We want the biaxial strain in the (001) plane at which the density of MnCoNi5Pt (Pmmm) reaches 10.76 g/cm³, within 0.01 g/cm³, and we find it with PBE calculations in VASP. Here the calculations cover -1.5, -1, -0.5 and 0 % and no other settings.

The first run, at 0 %, gives 10.56 g/cm³. Right now we are too low. Here the physics helps: stretching a crystal usually lowers its density. That points us to −0.5 %, which gives 10.63 g/cm³.

Fitting a straight line to the last two results, we land at roughly −1.43 %. The closest setting is −1.5 %, and there we get 10.76 g/cm³. Close enough: the result sits within the tolerance, so the search ends here.

This table collects the runs described above, in the order we did them.

| strain (%) | density (g/cm³) |
|---|---|
| 0 | 10.56 |
| −0.5 | 10.63 |
| −1.5 | 10.76 |